The task is to find which of 12 crystals of space group Pm has an effective electron mass of 0.194 mₑ, to within 0.040 mₑ. The effective electron mass is calculated for one candidate at a time with LAK in VASP 6.6.1. All structures were first relaxed at the PBE level. Values of band gap from earlier calculations are available for all candidates and are given here.

```
candidate      band gap (eV)
Al2GaBN4               4.451
GeSn2C3N8              1.103
HfSi3GeSnN8            2.699
Y4AlGa3N8              1.545
Si2GeSn2CN8            1.546
Hf2GeN4                2.089
SrPbS2O6               4.165
Cs2SnPbBr3Cl3          1.917
AlIn3As3P              1.085
Al2BAsN4               1.720
ZrHf2SnO8              3.404
Ti2SnPb3O9             2.659
```

In crystals of space group Pm, earlier calculations show the effective electron mass tending to be larger when the band gap is larger. Candidates are chosen with this in mind.

The first candidate is Al2BAsN4, with an effective electron mass of 0.913 mₑ. Since the value is too high, the search moves to a smaller band gap and takes GeSn2C3N8 (1.103 eV), which yields 0.236 mₑ. The last two results, joined by a straight line, point to a band gap of about 1.065 eV. AlIn3As3P, with 1.085 eV, is the closest remaining candidate and gives 0.079 mₑ. Search closed after three runs. On the results to date and the rule used to guide the search, the required crystal should have a band gap between 1.085 eV and 1.103 eV. None of the candidates not yet tried falls within that range. The nearest result was that of GeSn2C3N8, at 0.236 mₑ.